The density of TaAlGe2O6 (Fm-3m) is to be brought to 6.637 g/cm³, within 0.010 g/cm³, by adjusting the pressure. Each setting is calculated with PBE using SIESTA. Calculations are available only at the following settings: 0, 2, 4, 6 and 8 GPa.

The first setting tried is 0 GPa, and the value there is 6.438 g/cm³. Because pressure raises the density, a value that is too low points the search towards 4 GPa, where the result is 6.575 g/cm³.

A straight line through the last two runs reaches the target at about 5.8 GPa. The nearest available setting is 6 GPa, which gives 6.643 g/cm³. That is close enough to 6.637 g/cm³, and no further runs are made. In total three runs were needed.